# Tuning the strain normal to the plane of TaNbAsP (Pmm2) by biaxial strain in the (001) plane

The target is a strain normal to the plane of 1.5 % for TaNbAsP (Pmm2), within 0.1 %. We calculate with PBE in VASP to locate the biaxial strain in the (001) plane that gives it. Runs are available at -1.5, -0.75, +0.75 and +1.5 % and at no other setting.

At +1.5 %, the first calculation yields −1.3 %. With the value too low, the study turns to the side that the physics favours, because a crystal that is stretched in a plane usually gets thinner across it. It runs −0.75 % and obtains 0.7 %.

The last two runs define a straight line that hits the target at about −1.65 %. We calculate at the nearest available setting, −1.5 %, which gives 1.5 %. That meets the target of 1.5 % within the tolerance, and the search stops after three runs.